Among 8 crystals of four elements, we searched for one with a density of 3.624 g/cm³ to within 0.070 g/cm³. Each candidate was calculated in turn with PBE+D3(BJ) as implemented in SIESTA.

The candidates and their known mean atomic mass are listed below.

| candidate | structure | mean atomic mass (u) |
|---|---|---|
| AlGaIn2Se6 | P-6m2 | 80.02 |
| MgZnCd2Se4 | Pm | 78.80 |
| Cs4Ag3AuO4 | Fmm2 | 93.02 |
| Mg7PbTe2Se6 | Amm2 | 69.15 |
| MgZnCdS3 | Cmc2_1 | 49.71 |
| Al2Ga2AsP3 | Fmm2 | 45.16 |
| Rb2Mg2BiSb | P4mm | 91.71 |
| K4AgAuP2 | C2/m | 65.40 |

In earlier results for crystals of four elements, crystals whose mean atomic mass is higher mostly have a higher density. We rely on this trend when selecting candidates.

The first candidate was Rb2Mg2BiSb, with a density of 4.479 g/cm³. Since the value was above the target, we chose a crystal with a lower mean atomic mass. The choice was Mg7PbTe2Se6, at 69.15 u, which gave 3.872 g/cm³. Drawing a straight line through the last two results gives a mean atomic mass of about 59.93 u for the target. We chose K4AgAuP2, at 65.40 u, and obtained 4.067 g/cm³. For K4AgAuP2, the result went in the wrong direction. The mean atomic mass alone therefore does not settle the outcome. To lower the result, the next candidate needed a lower mean atomic mass. MgZnCdS3, with 49.71 u, gave 3.648 g/cm³. It is therefore the crystal that was looked for. The search required four runs.